We calculate the mean nearest-neighbour distance of 11 crystals that contain gallium one after another, with PBE in VASP, until one lands within 0.02 Å of 2.50 Å.

The mean atomic mass of every candidate is already known:

| candidate | structure | mean atomic mass (u) |
|---|---|---|
| Ga2Fe3Co3Rh2 | P4mm | 69 |
| ScGaIn2O6 | R3 | 44 |
| AlGa2B3P6 | Cm | 32 |
| GaAlN2 | P4/mmm | 31 |
| Al3GaBi4 | P-43m | 123 |
| ZnGaTlO4 | R3m | 58 |
| Al3GaIn2As6 | Cm | 69 |
| Ga3In3As2P4 | Cm | 69 |
| Al2GaBP4 | Cm | 32 |
| Ta3Ga2 | P4/mbm | 136 |
| Al2GaB3P3N3 | P31m | 24 |

Earlier results on crystals that contain gallium guide the selection. Where the mean atomic mass is higher, the mean nearest-neighbour distance is mostly larger as well. We start with Al2GaBP4. Its mean nearest-neighbour distance comes out as 2.20 Å. That is too low, so the next candidate has a higher mean atomic mass: Ga2Fe3Co3Rh2, at 69 u. It gives 2.51 Å. This is the crystal sought. The search takes two runs in all.